The target is a uniaxial stress of 0.408 GPa for KCo2Hg9 (P6/mmm), within 0.050 GPa. We calculate with PBE in VASP 6.6.1 to locate the strain along [1-100] under uniaxial stress that gives it. Runs are available at -2, -1, +1 and +2 % and at no other setting.

Our first run uses -2 % and returns -0.504 GPa.

The value so far is too low. Since more stretching needs more tensile stress, the search moves to -1 %, which gives -0.255 GPa.

A straight line through the last two runs reaches the target at about +1.7 %. The nearest available setting, +2 %, gives 0.436 GPa.

That meets the target of 0.408 GPa within the tolerance, and the search stops after three runs.